At which biaxial strain in the (001) plane does the minimum direct gap of Si2GeO6 (C222) come to 5.241 eV, within 0.007 eV? The question is addressed by calculations with LDA, carried out in CP2K. Runs can be carried out at -2.25, -1.5, -0.75 and 0 %, and at no other settings.

Starting at 0 %, the calculation returns 5.300 eV. Because the opening run at the extreme end of the range already produced a value above the target, the search could move in one direction only. At -0.75 % the result was 5.283 eV.

Drawing a straight line through the two most recent results puts the target near -2.60 %. The closest setting that can be used, -2.25 %, yields 5.218 eV. From a straight line through the latest two points, the target is expected at about -1.72 %. The next run therefore uses -1.5 %, the closest available setting, and yields 5.254 eV. The target 5.241 eV falls between the results for -2.25 % and -1.5 %, which are adjacent settings. Both miss the tolerance. Closest: -1.5 %, at 5.254 eV. A straight line between the two results crosses the target near -1.77 %.